The aim is an isotopically pure lattice thermal conductivity at 300 K of 34.88 W/(m K) for FeSe2 (Pnnm), within 0.20 W/(m K). The strain along [001] under uniaxial stress required is searched for with PBEsol in VASP 6.6.1. Calculations are available for -2, -1, 0, +1 and +2 % only.

Starting at 0 %, a value of 36.08 W/(m K) is obtained. With the value too high and only one run available, the direction is unknown. A second run is therefore made at −2 %, giving 37.06 W/(m K). From the last two runs, a straight line suggests about +2.4 %. The closest setting available is +2 %, which yields 33.30 W/(m K). The target lies between the results at 0 % and +2 %, so +1 %, which lies between them, is tried next. It gives 34.86 W/(m K). The target of 34.88 W/(m K) is met at +1 %, with 34.86 W/(m K), after four runs. An interpolation between the runs gives about +0.98 % as the setting for exactly 34.88 W/(m K).